# A computational search of crystals of space group I-4 for a specified band gap

Using TASK in VASP 6.6.1, we calculate the band gap of 11 crystals of space group I-4 in sequence until one reaches 1.935 eV within 0.060 eV. Prior relaxation of the structures used PBEsol.

The mean atomic mass of each candidate is already known and listed below.

\begin{tabular}{lr}
\hline
candidate & mean atomic mass (u) \\
\hline
MnGaInTe4 & 107.13 \\
GaAuHg2Te4 & 147.28 \\
GaCuHg2Te4 & 130.61 \\
Be2GeSnP4 & 41.66 \\
GaInHgTe4 & 127.93 \\
LiGaHg2Te4 & 123.53 \\
GaAgHg2Te4 & 136.15 \\
ZnBeGeSnP4 & 48.70 \\
MgGaInTe4 & 102.75 \\
CaGaInTe4 & 105.00 \\
GaInCdTe4 & 115.34 \\
\hline
\end{tabular}

Prior data on crystals of space group I-4 link a higher mean atomic mass with a smaller band gap in most cases. This relation directs the search. The first candidate is CaGaInTe4, with a band gap of 1.506 eV. This is too low, so a crystal with a lower mean atomic mass follows: MgGaInTe4, with 102.75 u. It gives 1.971 eV. This is the crystal sought, and the search ends after two runs.